Objective: the pressure at which ZrO2 (fluorite) has a minimum direct gap of 4.52 eV, to within 0.01 eV. Method: r2SCAN as implemented in Quantum ESPRESSO 7.5. Structural relaxation was performed with PBEsol before the property calculations. Calculations are available only at the following settings: 0, 3, 6, 9 and 12 GPa.

An initial run at 0 GPa gives 4.35 eV. An extreme setting was tried first. Its result was too low, which leaves only the settings on one side of it. Of these, 6 GPa is run next and gives 4.44 eV. From a straight line through the last two runs, the target lies at about 11.3 GPa. The run at 12 GPa, the closest available setting, gives 4.52 eV. This meets the target of 4.52 eV within tolerance, and the search stops.